Target: a minimum direct gap of 1.96 eV for B (R-3m), with a tolerance of 0.02 eV. We vary the strain along [1-100] under uniaxial stress and calculate each case with LDA in GPAW. We used structures already relaxed with PBEsol and did not relax them again. Any run has to use one of -3, -1.5, 0, +1.5 and +3 %. Settings in between are not available.

Run one, at 0 %: 1.71 eV. That is too low. One run does not tell us which way to go, so we try +3 % next and get 1.97 eV. This is close enough to 1.96 eV, within the tolerance. The search ends after two runs.